## Searching films that contain aluminium for a given surface energy

The goal is to find, among 14 films that contain aluminium, a crystal whose surface energy is 2.6 J/m² to within 0.1 J/m². The surface energy was computed with EAM in LAMMPS 22 Jul 2025, candidate by candidate. Here is the mean nearest-neighbour distance for each candidate, taken from earlier calculations:

| candidate | crystal structure | film | mean nearest-neighbour distance (Å) |
|---|---|---|---|
| Al3Co(11-20) | R-3m | 4.2 Å | 2.529 |
| AlFeCo2(110) | P4/mmm | 6.1 Å | 2.447 |
| AlPt(110) | P4/mmm | 6.8 Å | 2.654 |
| TaAl2Ni(100) | I-4m2 | 3.8 Å | 2.628 |
| TaAl3(100) | I4/mmm | 3.9 Å | 2.783 |
| AlFe2Co3(110) | P4/mmm | 6.1 Å | 2.438 |
| ZrAlCu2(110) | Heusler | 6.6 Å | 2.678 |
| TiAlCu2(110) | P4mm | 10.3 Å | 2.578 |
| AlCu3(001) | Pmmn | 13.7 Å | 2.506 |
| Al2Ni(100) | C2/m | 19.3 Å | 2.541 |
| AlCo(110) | CsCl type | 10.1 Å | 2.402 |
| Al5Ni2(11-20) | R-3m | 4.2 Å | 2.535 |
| Al3CoNi2(10-10) | P-3m1 | 7.0 Å | 2.424 |
| Al4Cu(001) | Immm | 14.0 Å | 2.654 |

Looking at earlier results for films that contain aluminium, those with a larger mean nearest-neighbour distance tend to have a lower surface energy. I used that to pick candidates. AlFe2Co3(110) comes first, at 1.7 J/m². The value falls short, so the search moves to a smaller mean nearest-neighbour distance. AlCo(110), with 2.402 Å, comes out at 2.8 J/m². A straight-line fit to the last two points suggests a mean nearest-neighbour distance of about 2.409 Å. That makes Al3CoNi2(10-10) (2.424 Å) the best remaining pick, and it comes out at 2.6 J/m². This one meets the target of 2.6 J/m², so the search ends here after three runs.